### Locating a target band gap among crystals that contain indium

Which of the 9 crystals that contain indium reaches a band gap of 2.67 eV, within 0.07 eV? To answer this, G0W0@PBE calculations in VASP are run for one candidate at a time. Before these calculations, all structures were relaxed with PBEsol.

The following table gives the mean atomic mass of each candidate, which is already known.

| candidate | structure | mean atomic mass (u) |
|---|---|---|
| Y2InN3 | P-3m1 | 55.78 |
| Al2GaInS6 | R3 | 43.09 |
| AlInO3 | Imma | 37.96 |
| ScInSiGeO7 | P1 | 33.86 |
| GaIn3S4 | Pm | 67.80 |
| YSc2InN4 | Pmm2 | 43.71 |
| Al5InAs6 | Pmm2 | 58.27 |
| Ga2InP3 | P3m1 | 57.86 |
| Sc4InN5 | I4/m | 36.47 |

Guiding the choice is a trend seen in earlier results for crystals that contain indium, where a higher mean atomic mass mostly goes with a smaller band gap. For Al5InAs6, the first candidate, the band gap comes out as 1.75 eV. Since the result is below the target, the next candidate has a lower mean atomic mass. The choice is YSc2InN4 (43.71 u), which gives 1.47 eV. Against the rule of thumb, YSc2InN4 takes the result further from the target. The mean atomic mass alone does not decide, and the search goes on. With the result too low, ScInSiGeO7 is chosen for its lower mean atomic mass of 33.86 u. It yields 5.31 eV. According to a straight line through the last two points, a mean atomic mass of about 40.63 u should meet the target. The closest remaining choice, Al2GaInS6 at 43.09 u, gives 2.62 eV. That value lies close enough to 2.67 eV, and this crystal ends the search after four runs.